# A crystal with the wanted shear modulus among crystals of space group Pm

Among 10 crystals of space group Pm, I looked for one with a shear modulus of 17.06 GPa, within 3.00 GPa, calculating one at a time with PBE in VASP.

Here is the volume per atom for each candidate, taken from earlier calculations:

<table>
<tr><th>candidate</th><th>volume per atom (Å³)</th></tr>
<tr><td>Ga2In2AsN3</td><td>16.500</td></tr>
<tr><td>Al4PN3</td><td>12.720</td></tr>
<tr><td>Cd4TeSeS2</td><td>29.408</td></tr>
<tr><td>Sr2CaMgC4O12</td><td>12.150</td></tr>
<tr><td>Si3Ge2SnN8</td><td>12.158</td></tr>
<tr><td>Zn3CdSe2S2</td><td>23.314</td></tr>
<tr><td>SiGeSn2O8</td><td>10.692</td></tr>
<tr><td>Mg2Hg2TeSe2S</td><td>29.319</td></tr>
<tr><td>Al2GaSb2As</td><td>27.877</td></tr>
<tr><td>Al3GaP2N2</td><td>15.207</td></tr>
</table>

To choose, I relied on what earlier results show for crystals of space group Pm: where the volume per atom is larger, the shear modulus is mostly lower.

The first candidate was Al3GaP2N2, and its shear modulus came out as 66.61 GPa.

With the result too high, Al2GaSb2As came next because of its larger volume per atom (27.877 Å³). It gave 31.81 GPa.

That is too high, so the next candidate needed a larger volume per atom: Cd4TeSeS2, with 29.408 Å³. It gave 15.41 GPa.

That puts it within the tolerance, so I stopped the search with this crystal.